## PdPt3 (Cmmm): density as controlled by strain along [100] under uniaxial stress

Using PBEsol in GPAW, the strain along [100] under uniaxial stress was adjusted from run to run to bring the density of PdPt3 (Cmmm) to 19.331 g/cm³, within 0.005 g/cm³. The available settings are limited to -1, -0.5, 0, +0.5 and +1 %.

Run 1 is at 0 % and gives 19.280 g/cm³. It is known that stretching a crystal usually lowers its density. As the value at this point was too low, -0.5 % was chosen next and returned 19.305 g/cm³. A straight line through the last two runs reaches the target at about -1.02 %. The nearest available setting is -1 %, which gives 19.331 g/cm³. That lies close enough to 19.331 g/cm³, and the search stops after three runs.